We look for a crystal among 10 crystals that contain silicon whose density is 7.821 g/cm³, within 0.200 g/cm³. The density is calculated with PBEsol, using VASP, for one candidate after the other.

We already have the mean atomic mass for all candidates, as listed below.

```
candidate,structure,mean atomic mass (u)
Ni4Si3Ge,Pmm2,49.0
TiVSi3Ge,C2,42.6
V6NiSi,Pm-3,49.1
MgZnSi2N4,P2_1,25.2
ZrTiTa2Si4,Pm,76.7
HfSi2GeO8,P3,36.3
Zr2TiSiO8,Cmm2,32.2
SiO2,P3_121,20.0
MgZnSi2S6,P1,33.8
SrSiCO,P3m1,35.9
```

The choice of candidate is guided by earlier results for crystals that contain silicon, in which a higher mean atomic mass mostly came with a higher density.

1. We begin with SrSiCO. Its density comes out as 3.477 g/cm³.
2. The value lies below the target. We therefore choose a crystal with a higher mean atomic mass, namely ZrTiTa2Si4 (76.7 u), which gives 8.272 g/cm³.
3. Too high. The next choice is V6NiSi, with a lower mean atomic mass of 49.1 u, and it yields 6.555 g/cm³.

After three runs, the search ends without a match. From the results so far and the rule that guided the search, the crystal we are looking for should have a mean atomic mass between 49.1 u and 76.7 u. However, none of the untried candidates falls in that range. The closest result was that of ZrTiTa2Si4, at 8.272 g/cm³.